I search for the share of In replaced by Ga that gives ScIn3O6 (R3) a band gap of 2.68 eV, within 0.06 eV. The runs use PBE in GPAW 26.7.0. For the structures, I rely on relaxations done with LDA before the present calculations. Keep in mind that the setup allows 0, 33.3, 66.7 and 100 % and nothing else.

The first result, at 100 %, is 3.68 eV. The first run was made at an extreme of the available settings, and the value obtained was too high. Only the settings on one side therefore remain, and 33.3 % is taken next. It gives 2.67 eV. That result is close enough to 2.68 eV, and the search ends after two runs.